The target is an effective electron mass of 0.28 mₑ, within 0.01 mₑ, and the candidates are 9 crystals of space group Ima2. Calculations with r2SCAN in the unnamed code are run for one candidate after another. The table below lists the band gap of each candidate, taken from earlier calculations.

| candidate | band gap (eV) |
|---|---|
| Ca2In2O5 | 1.5 |
| SiO2 | 6.5 |
| Tl2SeS | 0.6 |
| Al2AsP | 1.6 |
| Lu2SO2 | 2.7 |
| HfPbN2 | 2.5 |
| YInTeSe | 0.3 |
| Sr2In2O5 | 1.5 |
| Ba2In2O5 | 1.4 |

Previous results for crystals of space group Ima2 point to a common trend, in which candidates with a larger band gap mostly have a larger effective electron mass. This trend is used to pick the next candidate.

The search begins with Sr2In2O5, which gives 0.32 mₑ.

To bring the value down, the next candidate should have a smaller band gap. The choice is Tl2SeS, at 0.6 eV, which gives 0.27 mₑ.

The search is complete after two runs, because this crystal matches the target within the tolerance.